The question here concerns InAs (zinc blende): for what pressure is its maximum zone-centre phonon frequency without LO shift equal to 213.7 cm⁻¹, within 0.9 cm⁻¹? I address it with PBEsol, as implemented in VASP. Calculations are available only at the following settings: 0, 1, 2, 3 and 4 GPa.

The run at 0 GPa, with which I began, gives 208.7 cm⁻¹. I began at one end of the range of settings, and the result there was too low. All remaining candidates lie on the opposite side, so the second run uses 2 GPa. It gives 218.2 cm⁻¹. The straight line through the previous two results meets the target near 1.1 GPa. I chose 1 GPa as the closest setting and obtained 213.5 cm⁻¹. This meets the target of 213.7 cm⁻¹ within the tolerance, which concludes the search.